# Setting the volume per atom of Rh2Sn (Pnma) by strain along [010] under uniaxial stress

Target: a volume per atom of 16.22 Å³ ± 0.01 Å³ for Rh2Sn (Pnma). Setting varied: strain along [010] under uniaxial stress. Method: PBE in VASP. Runs are available only at -1, 0, +1 and +2 %.

A first calculation at 0 % yields 16.15 Å³.

Because stretching a crystal usually gives it more volume, a value that is too low calls for a move toward +2 %. That run gives 16.22 Å³.

The result matches the target of 16.22 Å³ within the tolerance, so the search stops after two runs.